**Lattice parameter c of LaHfNO2 (Pmma) as a function of pressure**

Runs in VASP with r2SCAN are used to find the pressure at which the lattice parameter c of LaHfNO2 (Pmma) comes to 5.8596 Å, to within 0.0050 Å. The available settings are 0, 3, 6, 9 and 12 GPa, and no others.

A first run is made at 0 GPa. It gives 5.9478 Å. So far the result is too high. It is known that pressure usually shortens the lattice parameters. The search therefore moves to 3 GPa, which gives 5.9162 Å. The last two runs, joined by a straight line, point to about 8.4 GPa. The run is made at 9 GPa, the nearest setting, and gives 5.8621 Å. That is within the tolerance, so the search ends here.

Table of runs, in order of calculation.

```
pressure (GPa)   c (Å)
0               5.9478
3               5.9162
9               5.8621
```